# Search over share of Ta replaced by V for a chosen lattice parameter a of Ta5NbC3 (Cm)

The aim was to find the share of Ta replaced by V at which the lattice parameter a of Ta5NbC3 (Cm) reached 15.96 Å, within 0.01 Å. This was determined by calculations with r2SCAN in the unnamed code. Only the settings 0, 5, 10 and 20 % were open to calculation.

The search began at 0 %, where the calculation gave 16.18 Å. The value from the first run was too high, and that run had already used a setting at the limit of the range. This left settings on one side only. The run with 5 % gave 16.15 Å. Since the previous step had not gone far enough, the next run went on to 10 %. It gave 16.10 Å. The straight line through the two most recent results crossed the target near 24.0 %. At 20 %, the nearest available setting, the result was 15.96 Å. This lay within the tolerance, and no further settings were tried.